Of 12 crystals of space group I-42m that contain sulfur, we looked for one with a bulk modulus of 56.61 GPa to within 1.00 GPa, calculating the bulk modulus with PET-OMat-S in UPET 0.3.1 for one candidate at a time. The table below lists the formation energy of each candidate from earlier calculations.

```
candidate   formation energy (eV/atom)
Mg2InCuS4                        -0.95
AlCd2AgS4                        -0.71
MgCd2HgS4                        -0.71
InCd2CuS4                        -0.56
TiCdCu2S4                        -0.71
Mg2AlCuS4                        -1.11
Li2Cu2MoS4                       -0.55
MgCu2SiS4                        -0.71
Na2FeSnS4                        -0.66
Zn2AlAgS4                        -0.79
NaAlHg2S4                        -0.67
NaAg2PS4                         -0.44
```

The choice was guided by earlier results for crystals of space group I-42m that contain sulfur: a higher formation energy mostly went with a lower bulk modulus.

The first candidate was Na2FeSnS4, with a bulk modulus of 36.74 GPa.

The value fell short of the target, so we moved to a lower formation energy and took Mg2InCuS4 (-0.95 eV/atom), which gave 59.61 GPa.

The value exceeded the target, so we moved to a higher formation energy and took Zn2AlAgS4 (-0.79 eV/atom), which gave 66.99 GPa.

Contrary to the rule of thumb, Zn2AlAgS4 took the result further from the target. The formation energy alone did not decide the outcome, and we continued. Since the result was too high, we chose NaAlHg2S4, with a higher formation energy of -0.67 eV/atom. It gave 44.77 GPa.

Since the result was too low, we chose AlCd2AgS4, with a lower formation energy of -0.71 eV/atom. It gave 56.94 GPa.

This crystal was the one sought, which ended the search.